The goal is to find which of 14 crystals that contain vanadium has a maximum zone-centre phonon frequency without LO shift of 1002.40 cm⁻¹, within 20.00 cm⁻¹. The maximum zone-centre phonon frequency without LO shift is calculated with PET-OMat-S+D3(BJ) in UPET, one candidate at a time. The table below lists the mean nearest-neighbour distance of each candidate. These values come from earlier calculations.

```
candidate	structure	mean nearest-neighbour distance (Å)
TaNb2VO10	Amm2	1.8352
Sr2VGaO6	Fm-3m	2.0716
NbVO5	Pm	1.8456
HfVCl8	P2	2.3058
VReMo2S8	Imm2	2.3707
VAl3O6	R3	1.8804
HfVO4	P2_1	2.0108
V2WMoO10	P-4	1.7470
V2Cd2O7	Fd-3m	1.9610
HfTi2VO8	Cm	1.8767
Li7VO6	R3	1.8801
V3In3N8	P-6	1.8562
V2Sn2SeS7	P3m1	2.4772
TaVMo2O11	R3m	1.7797
```

Among crystals that contain vanadium, a larger mean nearest-neighbour distance mostly goes with a lower maximum zone-centre phonon frequency without LO shift. This is known from earlier results. It helps us choose the next candidate.

1. The first crystal to be calculated is TaNb2VO10. It gives 967.35 cm⁻¹.
2. The value lies below the target. A crystal with a smaller mean nearest-neighbour distance is therefore next. This is TaVMo2O11, at 1.7797 Å. The result is 993.38 cm⁻¹.

This crystal meets the target. No further candidates need to be checked.